Finding the strain along [001] under uniaxial stress that gives TiNiSi2 (P4/mmm) a set Fermi velocity

VASP calculations with rSCAN guide the search. The target is a Fermi velocity of 4.381 ×10⁵ m/s for TiNiSi2 (P4/mmm), within 0.010 ×10⁵ m/s. We vary the strain along [001] under uniaxial stress. PBEsol provides the relaxed structures. The calculations here start from them. Only a fixed set of settings is available: 0, +0.8, +1.6 and +2.4 %.

The first run, at 0 %, gives 4.577 ×10⁵ m/s.

The first run used a setting at one end of the range and gave a value that is too high. Only settings on one side remain. The next run therefore uses +0.8 %, which gives 4.516 ×10⁵ m/s.

Fit a straight line to the last two points. It predicts the target at about +2.57 %. At +2.4 %, the nearest setting, we obtain 4.382 ×10⁵ m/s.

This lies within the tolerance of the target, so the search ends.